Here we search 14 films with (100) faces for an ionisation energy of 4.7 eV, to within 0.1 eV. Each candidate is calculated in turn with PBEsol, using GPAW 26.7.0.

Here is the mean nearest-neighbour distance for each candidate, taken from earlier calculations.

```
candidate        crystal structure                   film  mean nearest-neighbour distance (Å)
SiO2(100)                   rutile                  4.2 Å                                1.706
Pb5Te2Se3(100)                C2/m                  6.4 Å                                2.836
SnPb2Se3(100)               I4/mmm                  8.6 Å                                2.838
LiGaS2(100)                 Pmn2_1                  9.5 Å                                2.251
SnO2(100)                     I4/m                 16.0 Å                                2.043
Si2CN4(100)                   Aea2                 13.8 Å                                1.490
SrTiO3(100)                 I4/mcm                  5.5 Å                                1.960
Al6SbAs2P3(100)                 C2                 12.0 Å                                2.399
CuAgAs2S2(100)              Pmn2_1                  5.7 Å                                2.247
In2PN(100)                       –  8 Å, P at the surface                                2.211
CsCNO(100)                    Pnma                  3.9 Å                                1.642
ZnP2(100)                   Pna2_1                 18.4 Å                                2.228
NaNO2(100)                    Imm2                  7.1 Å                                1.536
TeSe(100)                       C2                 22.3 Å                                2.613
```

Among films with (100) faces, a larger mean nearest-neighbour distance has mostly gone with a lower ionisation energy in earlier results. That is used here to pick candidates.

The search opens with TeSe(100), and the result is 5.1 eV. That is too high, so a crystal with a larger mean nearest-neighbour distance is next: Pb5Te2Se3(100), whose mean nearest-neighbour distance is 2.836 Å. It gives 4.7 eV. That is a match, which ends the search after two runs.